At which biaxial strain in the (001) plane does the band gap of SnSiO4 (F222) reach 2.36 eV, within 0.01 eV? We answer this with PBE calculations in VASP 6.6.1. Calculations can be done at -3, -2, -1 and 0 % only.

A first calculation at 0 % yields 2.51 eV.

The first run was at an end of the available range, and the result came out too high. This leaves settings on one side only. The next choice is −1 %, which gives 2.47 eV.

A straight line through the last two runs reaches the target at about −3.8 %. The nearest available setting is −3 %. It gives 2.36 eV.

That is close enough to 2.36 eV. No further runs are needed.